We want to find the pressure at which Hf (hcp) has a volume per atom of 21.442 Å³, within 0.040 Å³. The runs are done with PBEsol in the unnamed code. Keep in mind that calculations are available only at 0, 1, 2 and 4 GPa, so the answer has to be one of these settings.

At 0 GPa, the first calculation yields 21.618 Å³. So far the result is too high. Recall that pressure lowers the volume per atom. Following that, we try 1 GPa next and obtain 21.431 Å³. That is within the tolerance, which ends the search after two runs.